We want the thickness of a film with (110) faces at which NiPt (P4/mmm) has a density of states near the Fermi level of 1.539 states/eV per atom, to within 0.001 states/eV per atom. To find it we run PBEsol in Quantum ESPRESSO 7.5 at several settings. The setup allows runs at 5.7, 9.5, 13.3 and 17.1 Å and at nothing in between.

Starting point: 13.3 Å, which gives 1.542 states/eV per atom.

Too high, but one point says nothing about the direction. A second run at 5.7 Å gives 1.659 states/eV per atom.

Since the last step took us further off, the next setting is 17.1 Å, on the opposite side. It yields 1.539 states/eV per atom.

That is close enough to 1.539 states/eV per atom to count, so the search ends after three runs.

The runs described above are listed below in the order in which they were made.

| thickness (Å) | DOS within 0.2 eV of the Fermi level (states/eV per atom) |
|---|---|
| 13.3 | 1.542 |
| 5.7 | 1.659 |
| 17.1 | 1.539 |